Among 8 crystals that contain ruthenium, we seek one with a density of states near the Fermi level of 1.040 states/eV per atom within 0.020 states/eV per atom. The density of states near the Fermi level is calculated for one candidate at a time with PBE in GPAW. All calculations were performed on structures previously relaxed at the LDA level. The candidates and their known mean atomic mass are listed as follows.

| candidate | structure | mean atomic mass (u) |
|---|---|---|
| RhRu2 | C2/c | 101.7 |
| Ni2Pt3Ru5 | P2/m | 120.8 |
| IrRu2 | C2/c | 131.5 |
| MnRu3B2C2 | P-6m2 | 50.5 |
| La2TiRuO6 | P4/mmm | 52.3 |
| SrCaRu2O6 | Imm2 | 42.6 |
| ZrRu2MoN2 | P4mm | 69.6 |
| FeCoRuSi | F-43m | 61.0 |

The choice of the next candidate is informed by earlier results for crystals that contain ruthenium, in which the density of states near the Fermi level tends to be higher where the mean atomic mass is higher. For the first candidate, MnRu3B2C2, the calculation yields 0.725 states/eV per atom. This result is too low, so a crystal with a higher mean atomic mass is chosen next: ZrRu2MoN2, with a mean atomic mass of 69.6 u. It gives 0.783 states/eV per atom. With the result too low, Ni2Pt3Ru5 is selected for its higher mean atomic mass (120.8 u). Its calculated value is 1.365 states/eV per atom. A linear estimate from the two most recent results suggests a mean atomic mass of approximately 92.2 u. The nearest remaining candidate is RhRu2, with 101.7 u, which yields 0.848 states/eV per atom. The search thus closes without a result. Within the framework of the guiding rule, the results indicate that the wanted crystal should have a mean atomic mass from 101.7 u to 120.8 u, a range that contains none of the untried candidates. The closest result, obtained for RhRu2, was 0.848 states/eV per atom.